The density of ScN (rock salt) should come to 4.52 g/cm³, within 0.01 g/cm³. The question is which biaxial strain in the (001) plane achieves this. Runs with PET-MAD-S 1.6 in UPET are used to find out. Settings are fixed in advance. They are -2.25, -1.5, -0.75 and 0 %, and runs are possible at these only.

The first run is at -0.75 %. It gives 4.41 g/cm³.

The value so far is too low. It is known that stretching a crystal usually lowers its density. The next setting is therefore -1.5 %. It gives 4.47 g/cm³.

The last two runs define a straight line. It meets the target near -2.13 %. The run is made at -2.25 %, the nearest setting, and gives 4.52 g/cm³.

The target is met. The search ends here, after three runs.